This search goes through 10 crystals that contain phosphorus, one at a time, until one shows an elastic constant C11 of 229.2 GPa within 10.0 GPa. Method: PET-OMat-S in UPET 0.3.1. Each candidate and its mean nearest-neighbour distance, computed earlier:

```
candidate	structure	mean nearest-neighbour distance (Å)
GaP	Pa-3	2.343
Mn3Ru3AsP2	P-6	2.432
SmCoPF	P4/nmm	2.357
Al4As3P	I-42m	2.429
Ru2P	antifluorite	2.400
GaIn2SbP2	P3m1	2.541
AlCo6P4	P-6m2	2.260
K4PbP2	R-3m	3.090
Ba2PBr	R-3m	3.293
In8P3N5	P3m1	2.285
```

The choice follows earlier results for crystals that contain phosphorus: those with a larger mean nearest-neighbour distance mostly have a lower elastic constant C11. A first calculation for K4PbP2 gives 25.8 GPa. That is below the target, so the next candidate should have a smaller mean nearest-neighbour distance: Ru2P, whose mean nearest-neighbour distance is 2.400 Å. It gives 393.7 GPa. A straight line through the last two results puts the target at a mean nearest-neighbour distance of about 2.709 Å. Of those left, GaIn2SbP2 comes nearest (2.541 Å) and gives 77.5 GPa. Linear estimate from the last two results: a mean nearest-neighbour distance of about 2.473 Å. Next is Mn3Ru3AsP2 (2.432 Å), the closest left, with 284.2 GPa. Ending the search here. From the results so far and the guiding rule, the wanted crystal should have its mean nearest-neighbour distance between 2.432 Å and 2.541 Å. No candidate left untried falls between these values. Closest so far: Mn3Ru3AsP2 at 284.2 GPa.